We looked for a crystal with an ionisation energy of 8.1 eV, give or take 0.2 eV, among 12 films that contain calcium. Candidates were calculated one by one with PBEsol in GPAW 26.7.0. The band gap of every candidate is already known from earlier calculations:

```
candidate        crystal structure                   film  band gap (eV)
Ca2PbF6(10-10)               P-3m1                 10.3 Å           4.62
CaSe(001)                rock salt                 11.8 Å           2.08
CaF2(111)                 fluorite                 15.7 Å           6.84
CaMoO4(001)                      –  8 Å, O at the surface           3.28
Sr2Ca2Bi2O(100)               Imm2                  9.6 Å           0.28
Ca2HN(10-10)                 P-3m1                 15.0 Å           0.63
Rb2CaH4(001)                I4/mmm                  7.3 Å           2.96
Ca4P2O(100)                 I4/mmm                  8.9 Å           0.87
CaBr2(001)                    Pnnm                  6.5 Å           4.13
BaCaZr2O6(100)                Imm2                  5.8 Å           3.46
Rb2CaHfSe4(010)               C2/m                 10.1 Å           0.30
SrCa3O4(010)                  C2/m                  5.2 Å           1.41
```

Among films that contain calcium, a larger band gap has mostly gone with a higher ionisation energy in earlier results, and the search uses that as a guide. The first candidate is Sr2Ca2Bi2O(100), with an ionisation energy of 3.0 eV. Since that is too low, we pick Ca2PbF6(10-10), whose band gap is larger at 4.62 eV. Its result is 6.7 eV. The last two results, joined by a straight line, point to a band gap near 6.26 eV. Of the remaining crystals, CaF2(111) fits best (6.84 eV). Its result is 8.1 eV. This is the crystal the search was after, found after three runs.